## On the pressure required for a chosen volume per atom in HfV2SiC4 (P3m1)

For HfV2SiC4 (P3m1), the volume per atom is to be brought to 11.859 Å³, within 0.040 Å³, by varying the pressure. Calculations with PET-OMAD-S in UPET supply the values. Results can be obtained at 0, 4, 8 and 16 GPa, but not at intermediate settings.

A first calculation at 8 GPa yields 11.376 Å³.

It is established that pressure lowers the volume per atom. With the value so far too low, the search continues at 4 GPa. The result is 11.600 Å³.

A linear estimate from the last two results puts the target near −0.6 GPa. The closest setting available, 0 GPa, gives 11.854 Å³.

This is within the tolerance, and the search ends.